Calculations with GFN1-xTB in tblite tell us at which strain along [001] under uniaxial stress the volume per atom of InP (zinc blende) equals 26.76 Å³ within 0.01 Å³. Only the settings -0.75, 0, +0.75 and +1.5 % are available for a run, and the search stays within them.

The search begins at 0 %, which gives 26.66 Å³. So far the value is too low. We know that stretching a crystal usually gives it more volume. This points to +1.5 % as the next setting, and it yields 26.76 Å³. This lies within the tolerance, so the search stops after two runs.